## Search over biaxial strain in the (001) plane for a chosen strain normal to the plane of BiVO4 (I4_1/amd)

Calculations with PBEsol in VASP are used to find the biaxial strain in the (001) plane at which BiVO4 (I4_1/amd) has a strain normal to the plane of -1.5 %, within 0.2 %. Calculations can be performed at -2.4, -1.2, +1.2 and +2.4 % only.

The search starts at -2.4 %, where the result is 1.7 %. +1.2 % is chosen next because the value is too high and a crystal that is stretched in a plane usually gets thinner across it. The calculation returns -0.7 %.

The last two runs define a straight line that meets the target at about +2.4 %. The nearest possible setting, +2.4 %, yields -1.4 %. With this result inside the tolerance, the workflow finishes after three runs.